The task is to find the pressure at which Sb2CO5 (Imm2) has a volume per atom of 12.19 Å³, within 0.03 Å³. The runs use LDA in SIESTA. Only the following settings are available: 0, 1.5, 3 and 4.5 GPa.

Start at 0 GPa. Result: 12.52 Å³.

Because pressure lowers the volume per atom and the current value is too high, the next setting to try is 3 GPa. This yields 12.17 Å³.

The target was 12.19 Å³. This result is within the tolerance, so the search ends.

The runs, interpolated, place exactly 12.19 Å³ near 2.83 GPa.